Goal: find the strain along [110] under uniaxial stress at which the volume per atom of MnCo2Pd (P4mm) equals 12.983 Å³ to within 0.009 Å³. Method: PBE calculations in the unnamed plane-wave code. Runs can be done at 0, +1, +2 and +3 %, and at no other setting.

The first run, at +1 %, gives 12.922 Å³. At this point the result is too low. It is known that stretching a crystal usually gives it more volume. Applying this, the next setting is +3 %, and the run gives 13.007 Å³. A linear estimate from the last two runs puts the target near +2.4 %. We use the closest available setting, +2 %. It gives 12.963 Å³. No available setting meets the tolerance. The settings +2 % and +3 % are neighbours, and the target of 12.983 Å³ falls between their results. Of these, +2 % comes closest, with 12.963 Å³. Linear interpolation between them places the target at about +2.5 %.